**Finding a chosen volume per atom in one of the crystals of three elements**

The task is to find a crystal with a volume per atom of 17.80 Å³, within 0.60 Å³, among 11 crystals of three elements. Calculations run one by one with PBEsol in VASP. The table lists the mean atomic mass of all candidates, known beforehand.

| candidate | structure | mean atomic mass (u) |
|---|---|---|
| Si7Ge3C4 | Imm2 | 33.04 |
| TiTaMo2 | Cmm2 | 105.18 |
| Mg2AsO5 | Pnnm | 25.44 |
| MnCoNi | P3m1 | 57.52 |
| In4PN3 | Pmm2 | 66.53 |
| Ga5Sb3P2 | Imm2 | 77.58 |
| ZnAl2Se4 | spinel | 62.18 |
| WMo7N8 | P3m1 | 60.47 |
| Cs3As2Cl9 | P-3m1 | 61.97 |
| Ti2TaRu3 | Cmmm | 96.65 |
| TiAl2Pt | Pmn2_1 | 74.23 |

Known trend for crystals of three elements: mean atomic mass and volume per atom mostly rise together. The choice of candidates follows this.

The first candidate is Mg2AsO5. Its volume per atom comes out as 13.24 Å³.

The result is below the target. Si7Ge3C4 has a higher mean atomic mass (33.04 u) and is tried next. It gives 14.05 Å³.

By a straight line through the last two points, the target lies at a mean atomic mass of about 68.23 u. The next pick is In4PN3 (66.53 u), which gives 17.58 Å³.

The target was 17.80 Å³. This crystal meets it. No further candidates are needed.